The aim is to find the pressure at which Sr2ZrTiO6 (P4/mmm) has a minimum direct gap of 2.56 eV, within 0.01 eV. Each run is a PBEsol calculation in ABINIT 10.8.3. Before these calculations, the structures had been relaxed with PBE. Only 0, 5, 10 and 15 GPa are possible as settings for the runs.

The first run, at 0 GPa, gives 2.38 eV. The first result, from a setting at the edge of the range, falls short of the target. What is left lies on one side of that setting. The run with 5 GPa follows, and its result is 2.45 eV. A straight line through the last two runs reaches the target at about 12.9 GPa. The nearest available setting is 15 GPa, which gives 2.56 eV. This is within the tolerance. The search is complete.